# Looking through crystals of space group P4mm for the right maximum zone-centre phonon frequency without LO shift

Among 13 crystals of space group P4mm, I looked for one with a maximum zone-centre phonon frequency without LO shift of 556 cm⁻¹, within 20 cm⁻¹, calculating one at a time with MACE-MPA-0+D3(BJ) in MACE. The table below collects the bulk modulus of the candidates from earlier calculations.

```
candidate,bulk modulus (GPa)
MgPbO2,46
ScAl2GaN4,221
Cs3TaNb2O9,63
Cu2ICl,30
Cu2Bi2SeSO2,92
ZnPb3O4,36
TlSbO2,22
Ba2TaGaN4,112
MgSn5O6,51
CaTi3Pb2O9,95
MgSn3O4,48
BaCaTi2O6,126
Bi2IBrO2,29
```

To choose, I relied on what earlier results show for crystals of space group P4mm: where the bulk modulus is higher, the maximum zone-centre phonon frequency without LO shift is mostly higher too. I started with BaCaTi2O6, which gave 762 cm⁻¹. With the result too high, Cs3TaNb2O9 came next because of its lower bulk modulus (63 GPa). It gave 835 cm⁻¹. With Cs3TaNb2O9, the value went the wrong way despite the rule of thumb. The bulk modulus evidently isn't the whole story. Since the result was too high, I moved to a crystal with a lower bulk modulus, TlSbO2 (22 GPa), and got 426 cm⁻¹. Drawing a straight line through the last two points suggests a bulk modulus of roughly 35 GPa. The closest remaining candidate is ZnPb3O4, at 36 GPa, which gave 479 cm⁻¹. A straight line through the last two results puts the target at a bulk modulus of about 56 GPa. Of the candidates left, MgSn5O6 comes nearest (51 GPa), and it gave 621 cm⁻¹. A linear estimate from the last two results gives a bulk modulus of about 44 GPa. The nearest candidate still left was MgPbO2 (46 GPa), which gave 556 cm⁻¹. That matches the target of 556 cm⁻¹, so the search among the crystals ended here after six runs.